Biaxial strain in the (001) plane and the strain normal to the plane of PbZrO3 (Amm2)

CHGNet 0.3.0+D3(BJ) calculations in the chgnet package locate the biaxial strain in the (001) plane that gives PbZrO3 (Amm2) a strain normal to the plane of -1.93 %, within 0.20 %. The available runs cover -1.6, -0.8, +0.8 and +1.6 % and no settings in between.

The first run, at -0.8 %, gives 1.00 %.

The current result is too high, and a crystal that is stretched in a plane usually gets thinner across it. The search therefore tries +0.8 % next and obtains -1.04 %.

The straight line through the two latest runs hits the target at about +1.50 %. We take +1.6 %, the nearest setting, and obtain -2.03 %.

That result meets the tolerance, and the search ends after three runs.